Which of 11 crystals of space group Pmm2 has an effective electron mass of 1.782 mₑ, within 0.060 mₑ? We calculate the effective electron mass with r2SCAN in VASP 6.6.1, one candidate at a time. PBEsol supplies the relaxed structures on which these calculations rest. The table lists the minimum direct gap of every candidate, taken from earlier calculations.

\begin{tabular}{lr}
\hline
candidate & minimum direct gap (eV) \\
\hline
Al5InAs4P2 & 1.7 \\
YAl2GaN4 & 1.2 \\
KLaTi2O6 & 2.5 \\
ZrSnPb2O6 & 3.0 \\
Ba2HfTiO6 & 3.1 \\
Al4SbAs2P & 1.1 \\
KLaHf2O6 & 4.4 \\
Sr2TaBiO6 & 2.5 \\
Y2HSe2I & 0.7 \\
KLaZr2O6 & 4.0 \\
Al4Sb3P & 1.0 \\
\hline
\end{tabular}

Earlier results for crystals of space group Pmm2 show that those with a larger minimum direct gap mostly have a larger effective electron mass. We use this to guide the choice. For Y2HSe2I, our first candidate, the effective electron mass is 0.373 mₑ. The value is too low. Next comes Ba2HfTiO6, whose minimum direct gap of 3.1 eV is larger, and it gives 1.775 mₑ. With this crystal the search is complete after two runs, since it is the one we are looking for.